### Which of the films that contain mercury had the electron affinity we wanted

The question was which of 9 films that contain mercury had an electron affinity of 4.46 eV, within 0.03 eV. We calculated the electron affinity one candidate at a time, with r2SCAN in the unnamed code.

Earlier calculations had already given us the band gap of all the candidates. They are listed here.

| candidate | crystal structure | film | band gap (eV) |
|---|---|---|---|
| Zn3Hg2Se5(100) | Imm2 | 6.2 Å | 1.650 |
| ZnHgSe2(100) | Pna2_1 | 14.3 Å | 1.050 |
| Zn2CdHg3Se3S3(10-10) | P31m | 18.5 Å | 1.026 |
| InHgPSe(11-20) | R3m | 6.3 Å | 1.336 |
| Mg2Hg2SeS3(11-20) | R3m | 6.3 Å | 2.069 |
| Cd2Hg3Te3Se2(010) | Cm | 9.2 Å | 1.178 |
| GaHgSbTe(11-20) | R3m | 4.4 Å | 1.411 |
| Hg2Pb3Te5(11-20) | – | 11 Å, Hg at the surface | 0.634 |
| CdHgTeSe(11-20) | P3m1 | 9.1 Å | 1.305 |

For films that contain mercury, earlier results suggested that when the band gap was larger, the electron affinity was mostly smaller. That steered the choice.

We picked Zn2CdHg3Se3S3(10-10) to start with, and it came out at 4.78 eV.

With the result above the target, we chose GaHgSbTe(11-20), which had a larger band gap at 1.411 eV, and got 3.84 eV.

The linear estimate from the last two results gave a band gap of about 1.157 eV for the target. Nearest among the rest was Cd2Hg3Te3Se2(010), at 1.178 eV, with a result of 4.26 eV.

A straight line through the last two results put the target at a band gap of about 1.067 eV. Of the crystals left, ZnHgSe2(100) came nearest, with 1.050 eV, and it gave 4.68 eV.

Here is how this one ended. We were aiming for 4.46 eV, and by then the results and the search rule had narrowed the band gap to the range from 1.050 eV to 1.178 eV. None of the candidates still untried fell inside it, so the search stopped. The closest value came from Cd2Hg3Te3Se2(010), with 4.26 eV.